At which share of Pb replaced by Sn does the lattice parameter c of CsPbI3 (Pnma) reach 18.198 Å, to within 0.007 Å? Calculations with PBE in GPAW can answer that. Here the choice is restricted: a run can be set up at 0, 25, 50, 75 and 100 %, but nowhere else.

Starting at 75 %, the calculation gives 18.086 Å. Since the result falls short and one run cannot tell the direction, another run at 50 % is made. The result is 18.120 Å.

That was a move in the right direction, only too short. A run further on, at 0 %, yields 18.195 Å. This lands close enough to the target of 18.198 Å, and the search stops there.